Let us find the share of N replaced by C at which ZrN (rock salt) reaches a volume per atom of 12.80 Å³, to within 0.05 Å³. We try settings one at a time, calculating each with UPET at the PET-OMat-S level. For this exercise, a calculation can be done at 0, 25, 50, 75 and 100 %, but not in between or beyond these values.

As a starting point we take 25 %, which gives 12.36 Å³. The result falls short, and we do not yet know which way to move. Trying 0 % gives 12.13 Å³.

A straight line through the last two runs reaches the target at about 73 %. The nearest available setting is 75 %, and it gives 12.82 Å³. The result falls within the tolerance, so the search is finished after three runs.